Going through crystals that contain potassium to hit a chosen Debye temperature

Which of these 14 crystals that contain potassium has a Debye temperature of 252.67 K, within 9.00 K? We find out by calculating Debye temperature for one candidate after another with PBE in Quantum ESPRESSO 7.5. Let's start from what we have: the volume per atom of every candidate, known from earlier calculations.

```
candidate	volume per atom (Å³)
KAgSnF6 (F-43m)	19.46
K2ReCl6 (Fm-3m)	28.29
KMgH3 (cubic perovskite)	12.96
KNaH2S2 (Pm)	21.39
KAgSiF6 (F-43m)	16.34
K2ReI6 (Fm-3m)	42.38
RbKCd2F6 (Fm-3m)	18.02
K4IF3 (Pm-3m)	29.71
RbKZn2F6 (Fm-3m)	14.34
KCl (rock salt)	32.14
CsK3F4 (Pm-3m)	22.43
K3NaTe2 (P-4m2)	42.85
KNbO3 (R3m)	13.39
K4H3Br (Pm-3m)	29.23
```

For crystals that contain potassium, a larger volume per atom has mostly gone with a lower Debye temperature in earlier results, so that's a useful guide here. The first candidate is K2ReI6, which gives 89.17 K. This is too low. A crystal with a smaller volume per atom is next. This is K4H3Br, with a volume per atom of 29.23 Å³. It gives 246.75 K. So the search stops here: this crystal is the one, found after two runs.